Among 12 crystals that contain cadmium, the one sought has a formation energy of -0.93 eV/atom, allowing 0.03 eV/atom. Its formation energy is obtained candidate by candidate with r2SCAN in GPAW. For every candidate the mean atomic mass is already available:

```
candidate     structure  mean atomic mass (u)
Cd2TeSe           P-3m1                 107.8
ScCd2       cubic Laves                  89.9
ZnCd3Se4         Pmc2_1                  89.8
BaMgCdTeO6        F-43m                  49.8
Zn2CdPb           F-43m                 112.6
CdSnAs2           I-42d                  95.2
SrCd          CsCl type                 100.0
ZnCd3TeSe3         Amm2                  95.9
CdHgTeSe            R3m                 129.9
ZnCdHgSe3          P3m1                 102.5
Cd2SeS             P3m1                  84.0
CdAg2SnSe4         Aem2                  95.3
```

For crystals that contain cadmium, earlier results show that the formation energy is mostly higher where the mean atomic mass is higher. This rule guides which candidate comes next.

The first candidate is ScCd2, with a formation energy of -0.22 eV/atom. With the result too high, BaMgCdTeO6 is chosen for its lower mean atomic mass of 49.8 u. It returns -1.98 eV/atom. With the result too low, ZnCd3Se4 is chosen for its higher mean atomic mass of 89.8 u. It returns -0.77 eV/atom. On a straight line through the previous two results, the target falls at a mean atomic mass of about 84.5 u. Next is Cd2SeS (84.0 u), giving -0.78 eV/atom. For a target of -0.93 eV/atom, the results and the search rule narrow the mean atomic mass to the range from 49.8 u to 84.0 u. No remaining candidate lies in that range. The nearest value found belongs to Cd2SeS: -0.78 eV/atom.